On finding a specified minimum direct gap among crystals of three elements

This section searches 13 crystals of three elements for a minimum direct gap of 3.40 eV within 0.20 eV, calculating one candidate at a time with HSE06@PBE in GPAW 26.7.0. The structures used here are those obtained earlier by relaxation with PBE.

The table below gives the known mean atomic mass of every candidate.

| candidate | mean atomic mass (u) |
|---|---|
| AlGaO3 (R3c) | 28.9 |
| Hf3SnO8 (Cmmm) | 65.2 |
| CaZrO3 (R-3) | 35.9 |
| Rb2PdCl6 (Fm-3m) | 54.5 |
| Na3NbSe4 (I-43m) | 59.7 |
| LaY5O9 (Cm) | 48.5 |
| Mg2GeO4 (P-3m1) | 26.5 |
| Cd4Se3S (P-43m) | 89.8 |
| Zn2CdO3 (Imm2) | 48.5 |
| Mg3PbF8 (Cmmm) | 36.0 |
| CsSnI3 (cubic perovskite) | 126.5 |
| Rb2HCl (P4/mbm) | 51.8 |
| NbAlO4 (C2/m) | 30.6 |

For crystals of three elements, previous calculations indicate that the minimum direct gap is mostly smaller where the mean atomic mass is higher. The candidates are selected on this basis.

The search begins with Rb2PdCl6. Its minimum direct gap is 2.55 eV.

Being below the target, the result points to a crystal with a lower mean atomic mass. For Mg3PbF8, with 36.0 u, the calculation gives 5.04 eV.

Too high a result calls for a higher mean atomic mass. The candidate Rb2HCl, at 51.8 u, gives 4.44 eV.

No match was found. The mean atomic mass of the wanted crystal should fall between 51.8 u and 54.5 u, judging by the results so far and the guiding rule, and no candidate left untried lies in that interval. Among the crystals computed in three runs, Rb2PdCl6 came closest, with 2.55 eV.